**The maximum zone-centre phonon frequency without LO shift of crystals of the CsCl type and the search for a target value**

Among 9 crystals of the CsCl type, we search for one with a maximum zone-centre phonon frequency without LO shift of 297 cm⁻¹ within 6 cm⁻¹, calculating each candidate separately with WC in Quantum ESPRESSO. Below, the table lists the mean atomic mass of each candidate, which is already known.

| candidate | mean atomic mass (u) |
|---|---|
| AlNi | 42.84 |
| ScRu | 73.01 |
| AlCo | 42.96 |
| YZn | 77.14 |
| InPd | 110.62 |
| CoPt | 127.01 |
| FeCo | 57.39 |
| NiGe | 65.66 |
| AlPt | 111.03 |

For crystals of the CsCl type, earlier results show that a higher mean atomic mass mostly goes with a lower maximum zone-centre phonon frequency without LO shift, and the choice of candidates followed this trend. We start with FeCo, which gives a maximum zone-centre phonon frequency without LO shift of 255 cm⁻¹. Because this is too low, we move to a lower mean atomic mass and calculate AlNi, whose mean atomic mass is 42.84 u. This gives 300 cm⁻¹. This crystal meets the target within the tolerance, which ended the search after two runs.